**Locating a target effective electron mass among crystals of three elements**

Calculations with PBEsol in GPAW 26.7.0 are made for one candidate at a time, to find which of 12 crystals of three elements has an effective electron mass of 0.48 mₑ within 0.05 mₑ.

Earlier calculations give the following values of the band gap for the candidates.

| candidate | band gap (eV) |
|---|---|
| ZrSiC2 (Cm) | 0.41 |
| HfPbO3 (Amm2) | 2.55 |
| KNa2N9 (C2/m) | 4.12 |
| SiSn3O8 (R-3) | 1.37 |
| AlGa5As6 (Cm) | 0.56 |
| Ga3AlAs4 (I-42m) | 0.75 |
| Ba3GeS4 (Pm-3m) | 1.18 |
| RbHO (P2_1/m) | 3.21 |
| Ca3NF3 (Pm-3m) | 2.17 |
| Cd4TeSe3 (P-43m) | 0.42 |
| Ca3PbO4 (C2/m) | 2.53 |
| Zn4HgTe5 (I-4) | 0.83 |

Among crystals of three elements, a larger effective electron mass is mostly seen where the band gap is larger, according to earlier results. This guides the selection.

1. The first candidate is Cd4TeSe3, for which an effective electron mass of 0.04 mₑ is obtained.
2. As the value is too low, Ba3GeS4 is calculated next, its band gap being larger at 1.18 eV. The result is 0.21 mₑ.
3. From a linear estimate through the last two results, the target corresponds to a band gap of about 2.39 eV. The closest remaining candidate is Ca3PbO4, with 2.53 eV, which yields 1.51 mₑ.
4. With a straight line through the last two results, the target is placed at a band gap of about 1.46 eV. Of the candidates left, SiSn3O8 is nearest, at 1.37 eV, and the result is 0.17 mₑ.
5. The value lies below the target. The next candidate, Ca3NF3, has a larger band gap (2.17 eV) and yields 0.47 mₑ.

The target is met by this crystal, so no further candidates are examined.